# Picking one of the crystals that contain arsenic by its band gap

Which of 12 crystals that contain arsenic has a band gap of 2.0 eV, within 0.1 eV? To find out, we calculate the band gap for one candidate after another with HISS+SOC in the unnamed plane-wave code.

From previous calculations we already know the volume per atom of each candidate. These values are listed here.

```
candidate       structure  volume per atom (Å³)
AlIn3As4             P3m1                26.503
Al5GaIn2Sb4As4         P1                27.566
Al5As4P              Imm2                22.159
Al3Ga2InAs6          P3m1                23.413
Ga5As4P              Imm2                21.911
Al5Ga2InSb4As4         P1                26.877
In5As4P              Imm2                27.285
NbAs               I4_1md                17.084
Al4In2Sb4AsP           Cm                28.046
Al5In3Sb4As4           Cm                28.271
MgAs2O6              C2/m                12.315
Al5Ga3Sb4As4           Cm                26.175
```

To pick candidates, we rely on what earlier results for crystals that contain arsenic show: those with a larger volume per atom mostly have a smaller band gap.

The first candidate is Al3Ga2InAs6, and its band gap comes out as 1.4 eV. Below target. A candidate with a smaller volume per atom is taken: Ga5As4P, volume per atom = 21.911 Å³, giving 2.0 eV. Since the result agrees with the target value, 2.0 eV, within the tolerance, this is the crystal we wanted.